Target: a shortest interatomic distance of 2.199 Å for WC (P-6m2), within 0.001 Å. The setting varied is uniaxial strain along z, and each run is carried out with r2SCAN in the unnamed code. Only the settings -3, -2.5, -2, -1.5, -1, -0.5 and 0 % are available for runs in this workflow.

A first calculation at -3 % returns 2.172 Å. At this point the result is too low. It is known that stretching a crystal usually moves its atoms apart, so the search moves to -1.5 %, obtaining 2.186 Å. Drawing a straight line through the two most recent points suggests about -0.11 %. The closest setting that can be used is 0 %, yielding 2.199 Å. As this falls within the tolerance, the search is complete after three runs.

Each run discussed in this section appears in the table below, listed in the order in which it was made.

```
strain (%)  shortest distance (Å)
-3                          2.172
-1.5                        2.186
0                           2.199
```